Target: a minimum direct gap of 0.556 eV for Ga2In4As3P3 (Cm), within 0.008 eV, to be reached by adjusting the strain along [001] under uniaxial stress. Runs use r2SCAN in VASP 6.6.1. Runs are possible only at -2, -1, 0, +1 and +2 %.

At 0 % the result is 0.649 eV. That is too high, and one run does not show which way to go, so a second run is made at −1 %. It gives 0.692 eV. The last two runs give a linear estimate of about +2.2 %. Nearest available: +2 %, with 0.553 eV. This is within the tolerance, so the search ends.

Runs described so far, listed in the order made:

| strain (%) | minimum direct gap (eV) |
|---|---|
| 0 | 0.649 |
| −1 | 0.692 |
| 2 | 0.553 |